## Finding the strain along [0001] under uniaxial stress that gives GaAlAs2 (R3m) the wanted band gap

Problem: at which strain along [0001] under uniaxial stress does the band gap of GaAlAs2 (R3m) reach 0.877 eV, to within 0.010 eV? We answer this with PBE calculations in ABINIT. Each crystal structure was first relaxed with LDA, and the calculations started from these geometries. Keep in mind that calculations are available only at -2.25, -1.5, -0.75 and 0 %, so the answer has to be one of these settings.

The first run, at 0 %, gives 0.996 eV. Result of the first run, at an extreme setting: too high. Settings on one side are therefore excluded, and −0.75 % is run next. It gives 0.958 eV. Drawing a straight line through the last two results, we expect the target at about −2.35 %. The nearest setting we can use is −2.25 %, and it gives 0.801 eV. Fitting a straight line to the last two results suggests −1.52 %. Rounding to the nearest available setting, we run −1.5 % and get 0.883 eV. That is within the tolerance, which ends the search after four runs.